**Setting the minimum direct gap of BAs (zinc blende) through the choice of shear strain between [110] and [001]**

Calculations with GFN1-xTB in tblite determine at which shear strain between [110] and [001] the minimum direct gap of BAs (zinc blende) reaches 2.94 eV within 0.03 eV. The accessible settings are limited to 0, +1.12, +2.25 and +3.38 %.

We start at 0 %, which gives 3.50 eV. The value from the first run, made at an extreme setting, exceeds the target. The search therefore moves to the settings on one side, starting with +1.12 %, which gives 3.35 eV. From a straight line through the last two results, the target lies at about +4.2 %. We run at +3.38 %, the nearest setting available, and obtain 2.96 eV. The target of 2.94 eV is thus met within tolerance, after three runs.